**Screening of crystals of four elements for a chosen effective electron mass**

This section looks among 9 crystals of four elements for one whose effective electron mass lies within 0.02 mₑ of 0.52 mₑ. Each candidate was calculated in turn with PBEsol in the unnamed code. The band gap of each candidate is known from earlier calculations and is listed in the following table.

```
candidate,band gap (eV)
Sr2ZrGeO6 (Amm2),2.370
ScZnCuSe3 (Cm),1.138
GaCu2BSe4 (I-4),0.912
Mg2Cd2Te3S (Cm),1.102
Ba2SnPbO6 (I4/m),0.381
HfZn2SiO6 (R3),3.443
ScAlInAs3 (Imm2),0.896
BaSrHf2O6 (Fm-3m),3.650
RbAgB2F8 (Amm2),3.648
```

Among crystals of four elements, a larger band gap has mostly gone with a larger effective electron mass in earlier results. This guided the choice of candidates.

I began with ScAlInAs3, which gave 0.15 mₑ. This is too low, so I turned to a crystal with a larger band gap: Sr2ZrGeO6, whose band gap is 2.370 eV. It gave 0.35 mₑ. A straight line through the last two results put the target at a band gap of about 3.623 eV. Of the remaining candidates, RbAgB2F8 came nearest (3.648 eV) and gave 0.89 mₑ. This is too high, so I turned to a crystal with a smaller band gap: HfZn2SiO6, whose band gap is 3.443 eV. It gave 0.36 mₑ. The search produced no crystal with the desired property. The closest value, 0.36 mₑ, was obtained for HfZn2SiO6. According to the computed results and the selection rule, a suitable crystal should have a band gap between 3.443 eV and 3.648 eV, but none of the candidates still untried has a band gap in that range.